The share of Ga replaced by In at which the lattice parameter c of GaP (wurtzite) equals 6.393 Å within 0.030 Å is sought. Calculations are carried out with PBE in VASP. Calculations can be performed only at 0, 33.3, 66.7, 83.3 and 100 %.

The initial setting is 83.3 %, for which the calculation gives 6.814 Å. The value obtained so far lies above the target. To determine the direction in which to proceed, a run at 66.7 % is added, and 6.720 Å is obtained. A linear estimate places the target at about 9 %. Since 0 % is the nearest setting available, the next run is made there, with a result of 6.393 Å. The target is thereby met within the tolerance, so no further runs are made.

For reference, all runs are tabulated below in order of execution.

| share replaced (%) | c (Å) |
|---|---|
| 83.3 | 6.814 |
| 66.7 | 6.720 |
| 0 | 6.393 |